Among 12 crystals of space group P3m1, the aim is one with a minimum direct gap of 1.7 eV, within 0.1 eV. Candidates are calculated one after another with PBEsol in GPAW. The volume per atom for each candidate, from earlier calculations:

```
candidate	volume per atom (Å³)
ScBN2	9.950
AlGaSbAs	25.731
Al5InSb4As2	27.843
Mg2Zn4Te3Se3	26.479
HgPbS2	29.610
ZnCd7S8	23.926
ZnCdTeSe	27.881
CdPbSe2	32.612
ZrHfTiPb3O9	13.621
Mg2Zn4Se3S3	21.849
LuCuS2	18.840
MgZn2S3	20.276
```

For crystals of space group P3m1, earlier results show a smaller minimum direct gap mostly in those with a larger volume per atom. The search follows this. For AlGaSbAs, the first candidate, the result is 0.3 eV. Too low. I moved to a smaller volume per atom with ZrHfTiPb3O9 (13.621 Å³), which gives 2.7 eV. The linear estimate from the last two results is a volume per atom of about 18.667 Å³. The closest remaining candidate is LuCuS2, at 18.840 Å³, giving 1.8 eV. This crystal is the one being sought, so the search ends after three runs.